To find a crystal among 10 crystals that contain bismuth whose effective electron mass is 0.678 mₑ, within 0.020 mₑ, we run PBEsol calculations in the unnamed code for one candidate at a time. Earlier calculations give the band gap for every candidate, as listed in the following table.

```
candidate	band gap (eV)
TiPbBi2O6 (Pmm2)	1.34
NbBiO4 (P2/c)	2.23
LaSc2BiO6 (R3)	2.98
Bi4SeS5 (P2_1/m)	1.04
ScAl2BiO6 (P2_1/c)	1.81
KBi4IO6 (P6/mmm)	2.00
ScBiSeO2 (Cmcm)	0.93
Li7BiO6 (R3)	2.19
LiSn2BiO6 (R3)	2.00
Sc2AlBiO6 (P-6m2)	1.84
```

Earlier results for crystals that contain bismuth show that those with a larger band gap mostly have a larger effective electron mass. This guides the choice of the next candidate.

1. For ScBiSeO2, the first candidate, the result is 0.506 mₑ.
2. The result is too low. Following the rule of thumb, we pick TiPbBi2O6, which has a larger band gap of 1.34 eV, and obtain 0.549 mₑ.
3. Since the result is too low, we move to ScAl2BiO6, whose band gap of 1.81 eV is larger. Its result is 0.654 mₑ.
4. From a linear estimate based on the last two candidates, a band gap of about 1.92 eV should meet the target. The nearest remaining crystal is Sc2AlBiO6, with 1.84 eV, and its result is 0.676 mₑ.

This crystal is the one we were looking for, found after four runs.